# In search of the right strain along [010] under uniaxial stress: the uniaxial stress of Si3GeO8 (C2)

The aim here is to find the strain along [010] under uniaxial stress at which Si3GeO8 (C2) attains a uniaxial stress of 1.2 GPa, to within 0.1 GPa. The answer comes from calculations with SevenNet-l3i5+D3(BJ), run in SevenNet 0.13.0. Calculations are available only at the following settings: -2.4, -1.2, +1.2 and +2.4 %.

The search begins at -1.2 %, where the result is -0.6 GPa. It is well established that more stretching needs more tensile stress. As the current result was too low, the setting +2.4 % was the sensible next choice, and it returned 1.2 GPa. The value is acceptably close to 1.2 GPa, and no further runs are required.